We want to know at which biaxial strain in the (010) plane the minimum direct gap of Al5In3Sb4As2P2 (Cm) comes to 0.45 eV, allowing 0.02 eV either way. optB88-vdW calculations in CP2K will tell us. The structures used here come from an earlier relaxation with PBEsol. You can only run the calculation at the following settings: -0.8, 0, +0.8 and +1.6 %.

The calculation at 0 % comes out at 0.50 eV.

This value is above the target. With only one point, the direction is not yet clear, so we try +0.8 % next and get 0.42 eV.

No setting reaches the target. The neighbouring settings 0 % and +0.8 % give results on either side of 0.45 eV, but neither is within the tolerance. The closest is +0.8 %, with 0.42 eV. A straight line between the two results reaches 0.45 eV at about +0.50 %.